**Setting the biaxial strain in the (11-20) plane so that AlSb (wurtzite) has the required density**

Task: determine the biaxial strain in the (11-20) plane for which the density of AlSb (wurtzite) equals 4.37 g/cm³ to within 0.01 g/cm³, using PBEsol calculations in Quantum ESPRESSO. Calculations can only be run at the following settings: -2.4, -1.2, 0, +1.2 and +2.4 %.

We start at 0 % and obtain 4.24 g/cm³. The value so far is too low. Since stretching a crystal usually lowers its density, the next setting to try is -1.2 %, which gives 4.31 g/cm³. A straight line through the two latest results meets the target near -2.2 %, so the next run is at -2.4 %: 4.37 g/cm³. That lies within the tolerance, and the search is complete after three runs.